Calculations with PBE in Quantum ESPRESSO 7.5 are used to determine the biaxial strain in the (0001) plane at which the volume per atom of Ti3Bi (P6_3/mmc) equals 18.373 Å³, within 0.040 Å³. Only a limited set of settings is available for the calculations, namely -2, -1, 0, +1 and +2 %.

The first run, at +1 %, gives 19.056 Å³. The next setting is fixed by the observation that stretching a crystal usually gives it more volume. As the present value is too high, the run is made at 0 %. It gives 18.840 Å³. If the last two points are joined by a straight line, the target is met at roughly -2.2 %. At -2 %, the nearest setting that can be used, the result is 18.388 Å³. The result agrees with the target within the tolerance, so the search is stopped after three runs.